# Si3GeC2 (I-4m2): finding the thickness of a film with (100) faces that gives the wanted density of states near the Fermi level

The task: find the thickness of a film with (100) faces at which Si3GeC2 (I-4m2) has a density of states near the Fermi level of 0.13 states/eV per atom, within 0.01 states/eV per atom. We use PBEsol in VASP 6.6.1 for each run. Only a fixed set of settings can be run: 4.9, 6.5, 8.1 and 9.8 Å.

Our first setting is 6.5 Å. It gives 0.21 states/eV per atom. We are above the target, but one run gives no direction. The second run, at 8.1 Å, gives 0.19 states/eV per atom. The last step helped but did not reach the target. We go further, to 9.8 Å. It gives 0.13 states/eV per atom. That falls within the tolerance. We are done after three runs.